Here we have 10 crystals of space group R3c, and we look for one with a volume per atom of 20.2 Å³, within 0.4 Å³. The volume per atom is calculated for one candidate at a time with PET-OMat-S+D3(BJ) in UPET 0.3.1. We already have the mean atomic mass for all candidates, as listed here:

| candidate | mean atomic mass (u) |
|---|---|
| AlInS3 | 47.6 |
| BiFeO3 | 62.6 |
| Ag3AsSe3 | 90.8 |
| TiVO3 | 29.4 |
| LiTaO3 | 47.2 |
| AgNbO3 | 49.8 |
| Ag3SbS3 | 77.4 |
| NaNbO3 | 32.8 |
| ZnGeO3 | 37.2 |
| GaInO3 | 46.5 |

We can use a trend seen in earlier results for crystals of space group R3c. Those with a higher mean atomic mass mostly have a larger volume per atom, which tells us where to look. Our first candidate, TiVO3, gives 10.7 Å³. The value is below the target. We move to a higher mean atomic mass and pick BiFeO3, with 62.6 u, which gives 12.6 Å³. We are below the target, which points to a higher mean atomic mass. The next candidate is Ag3AsSe3, with a mean atomic mass of 90.8 u, and it gives 22.1 Å³. We are above the target, which points to a lower mean atomic mass. The next candidate is Ag3SbS3, with a mean atomic mass of 77.4 u, and it gives 21.3 Å³. This search ends without finding the crystal we wanted. According to the results so far and the rule we used to choose candidates, its mean atomic mass should lie between 62.6 u and 77.4 u. None of the untried candidates has a mean atomic mass in that range. Over all four runs, the closest result was the one for Ag3SbS3, at 21.3 Å³.